## Screening crystals of space group I4/mmm for a specified mean nearest-neighbour distance

The question is which of 15 crystals of space group I4/mmm reaches a mean nearest-neighbour distance of 2.097 Å to within 0.020 Å. Candidates are calculated one after another with HSE06 in the unnamed code. Known mean atomic mass of the candidates:

| candidate | mean atomic mass (u) |
|---|---|
| Ni4Sn2BiSb | 100.37 |
| AlCu7 | 58.98 |
| TiAu8 | 180.40 |
| Sr2ZnCu2S2O2 | 51.54 |
| Sr3Ru2O7 | 48.08 |
| La2YO2 | 79.74 |
| Bi2SeO2 | 105.79 |
| La2NiO4 | 57.22 |
| SiPb2O4 | 72.35 |
| TaCo2Si2 | 71.00 |
| CuPt2 | 151.24 |
| V7Mn | 51.44 |
| W3As4 | 121.60 |
| Sr2TiO4 | 41.01 |
| SrPd2Ge2 | 89.14 |

Within crystals of space group I4/mmm, the mean atomic mass and the mean nearest-neighbour distance have so far tended to rise together, those with a higher mean atomic mass mostly having a larger mean nearest-neighbour distance. This informs the selection.

Candidate 1: La2YO2. Result: 2.697 Å. Above target. Next: Sr2TiO4, lower mean atomic mass (41.01 u). Result: 2.103 Å. This crystal is therefore the one sought, and no further candidates are examined.